The volume per atom of TaNb6 (I4/mmm) should come to 18.54 Å³, within 0.02 Å³. The question is which biaxial strain in the (001) plane achieves this. Runs with MACE-MPA-0 in MACE 0.3.16 are used to find out. Only 0, +0.8, +1.6 and +2.4 % can be used. Other settings are not available for runs.

First run: at 0 %, the value is 18.28 Å³.

The value so far is too low. It is known that stretching a crystal usually gives it more volume. The next setting is therefore +0.8 %. It gives 18.41 Å³.

The last two runs suggest, on a straight line, a setting of about +1.60 %. The nearest available one is +1.6 %. At +1.6 %, the value is 18.54 Å³.

That is close enough to 18.54 Å³. No further runs are needed.